The aim was to find which of 11 crystals of space group P-3m1 had a bulk modulus of 108 GPa, within 7 GPa. The bulk modulus was calculated for one candidate at a time with MACE-MPA-0 in MACE. The table below lists the volume per atom of each candidate, taken from earlier calculations.

| candidate | volume per atom (Å³) |
|---|---|
| YGa2N3 | 11.35 |
| YScAl2O6 | 11.31 |
| Zn3Te2Se | 22.28 |
| CoIr2Si6 | 14.80 |
| Sc2O3 | 11.26 |
| HfNb2O6 | 10.76 |
| Nb6CN2 | 13.78 |
| La2O3 | 16.51 |
| Ba3Hf2SnO9 | 14.76 |
| Rb3I2Br | 48.47 |
| Y2O3 | 13.86 |

The choice was guided by earlier results for crystals of space group P-3m1, in which a larger volume per atom mostly went with a lower bulk modulus.

The search began with Sc2O3, which gave 169 GPa.

The result was too high. Next came Zn3Te2Se, with a larger volume per atom of 22.28 Å³, which gave 55 GPa.

A straight line through the last two results put the target at a volume per atom of about 17.16 Å³. Of the candidates left, La2O3 came nearest, at 16.51 Å³, and gave 106 GPa.

The crystal sought had been found, after three runs.